We ask at which thickness of a film with (10-10) faces the ionisation energy of BP (wurtzite) reaches 5.516 eV, within 0.030 eV. HSE06@PBE calculations in GPAW 26.7.0 answer this. All geometries had been optimized with PBEsol before this work. Calculations are available only at 5.5, 8.3, 11 and 13.8 Å.

We start at 5.5 Å. This gives 5.875 eV.

The search began at an end of the available settings. That result exceeds the target. The next candidate is 8.3 Å, on the only side left. It yields 5.524 eV. The tolerance is met, and the search ends here.